We look for a crystal with a maximum zone-centre phonon frequency without LO shift of 372.06 cm⁻¹, within 9.00 cm⁻¹, among 10 crystals of space group Immm, calculating one candidate after another with MACE-MPA-0 in MACE.

The mean atomic mass of each candidate is already known, and is listed below.

| candidate | mean atomic mass (u) |
|---|---|
| Ni2Au | 105 |
| TaNbS5 | 62 |
| Zr2AlSi2 | 53 |
| InNi2Bi | 110 |
| Co2NiCu2 | 61 |
| TiTaSi2 | 71 |
| NbPt2 | 161 |
| Mn2Co3 | 57 |
| Zn2BeSe3 | 63 |
| NbCr2N3 | 40 |

Among crystals of space group Immm, a higher mean atomic mass has usually gone together with a lower maximum zone-centre phonon frequency without LO shift. That pattern steers the search. The first candidate is NbCr2N3, with a maximum zone-centre phonon frequency without LO shift of 482.04 cm⁻¹. Too high, so we turn to a higher mean atomic mass, choosing TiTaSi2 (71 u), which gives 377.98 cm⁻¹. This crystal is the one the search set out to find.